We searched for the pressure that gave Zn3Bi2 (Pn-3m) a lattice parameter a of 6.47 Å, within 0.01 Å. The calculations used PW91 in SIESTA 5.4.2. The available settings were 0, 1.5, 3 and 6 GPa. No others could be used.

At 0 GPa, the first run gave 6.54 Å.

So far the result was too high. It is known that pressure usually shortens the lattice parameters. That pointed to 3 GPa as the next setting. The run gave 6.41 Å.

The linear estimate from the last two runs was about 1.6 GPa. The nearest setting we could use was 1.5 GPa. There the value was 6.47 Å.

That fell within the tolerance. No further run was needed.

For reference, every run is listed below in the order it was made.

| pressure (GPa) | a (Å) |
|---|---|
| 0 | 6.54 |
| 3 | 6.41 |
| 1.5 | 6.47 |